Among 15 crystals of four elements, we look for one with an elastic constant C12 of 49.6 GPa, within 4.0 GPa, calculating the elastic constant C12 with SevenNet-0 in SevenNet 0.13.0 for one candidate at a time.

For reference, the table below lists the volume per atom of each candidate, taken from earlier calculations.

```
candidate   structure  volume per atom (Å³)
Sc2GaInO6          R3                 11.78
Sr2TaFeO6      P4/mmm                 13.08
Mg4GeSnO8        P3m1                 11.99
Ti2MnSnO6          R3                 12.19
AlGaIn3P5         R3m                 24.11
MgZn2CdO4        P3m1                 13.44
Al6CoNiRu        P3m1                 15.72
Sc2GaInO6       P-6m2                 12.39
CaTi2SnO6       Fm-3m                 12.05
MgZnSeS          P3m1                 23.34
LaYAl2O6        P-3m1                 12.92
YScAl2As4      I4/mmm                 21.39
Cs2Ga2SO3        R-3m                 22.65
ZrHf2TiN4         R3m                 11.32
In2NiAuPd2       P3m1                 16.75
```

We are guided by earlier results for crystals of four elements, in which a larger volume per atom mostly came with a lower elastic constant C12.

1. The search starts with AlGaIn3P5, which gives 44.8 GPa.
2. Since the value is too low, the next candidate should have a smaller volume per atom. We chose MgZnSeS, with 23.34 Å³, and found 40.9 GPa.
3. The result for MgZnSeS moved away from the target, against the rule of thumb, so the volume per atom is not all that matters here. We continue the search. To bring the result up, we pick a crystal with a smaller volume per atom, namely Cs2Ga2SO3 (22.65 Å³), and obtain 51.9 GPa.

This is close enough to 49.6 GPa to satisfy the tolerance, and we take this crystal as the result.